Which of the crystals of three elements has the required shear modulus

Among 8 crystals of three elements, we want the one whose shear modulus lies within 3.0 GPa of 23.9 GPa. We calculate the shear modulus for one candidate at a time with MACE-MPA-0, using MACE.

From earlier calculations, the mean nearest-neighbour distance of each candidate is already known:

| candidate | structure | mean nearest-neighbour distance (Å) |
|---|---|---|
| W2TeO9 | Cmmm | 1.927 |
| Pb2SeS | Pmmn | 3.026 |
| WMoN2 | P3m1 | 1.979 |
| Al5CoRu4 | P4/mmm | 2.576 |
| VSi4C5 | Imm2 | 1.904 |
| Hg6SeS5 | P3m1 | 2.608 |
| Cd3SeS2 | P-3m1 | 2.781 |
| Sr4BiSb | Cmmm | 3.443 |

Earlier results for crystals of three elements show that those with a larger mean nearest-neighbour distance mostly have a lower shear modulus. We use this to guide the choice of the next candidate.

Run 1: Sr4BiSb, giving 17.9 GPa. To bring the value up toward the target, we try a smaller mean nearest-neighbour distance. Pb2SeS, at 3.026 Å, gives 22.3 GPa. This is close enough to the target, and the search among the candidates ends here after two runs.